The question is which biaxial strain in its plane gives ZrSeS (single layer) a band gap of 0.69 eV, to within 0.02 eV. I answered it with LDA calculations in SIESTA. Runs are only available at 0, +1, +2 and +3 %.

A first run at 0 % gives 0.51 eV. Since the starting run used an extreme setting and fell short, everything left lies on one side of it. +2 % is next and gives 0.76 eV. The last two runs, joined by a straight line, put the target near +1.4 %. The closest available, +1 %, gives 0.64 eV. Neither +1 % nor +2 % gets within the tolerance of the target, although 0.69 eV lies between their results and no setting exists between them. +1 % is closest with 0.64 eV, and interpolating between the two gives about +1.4 %.